Let us find the strain along [001] under uniaxial stress at which Ni3PtSi2Ge2 (Pm) reaches a density of 8.89 g/cm³, to within 0.01 g/cm³. We try settings one at a time, calculating each with VASP at the PBEsol level. Keep in mind that results can be obtained for 0, +1, +2 and +3 % only, so those are the settings we can check.

Run one is at 0 % and yields 8.95 g/cm³. The current value is too high, and stretching a crystal usually lowers its density. Both together point to +1 % as the next setting. Running it gives 8.92 g/cm³. A linear estimate from the last two runs puts the target at roughly +2.0 %. The nearest setting we can use is +2 %, which gives 8.89 g/cm³. The run at +2 % gives 8.89 g/cm³, which meets the target of 8.89 g/cm³. In all, the search needed three runs.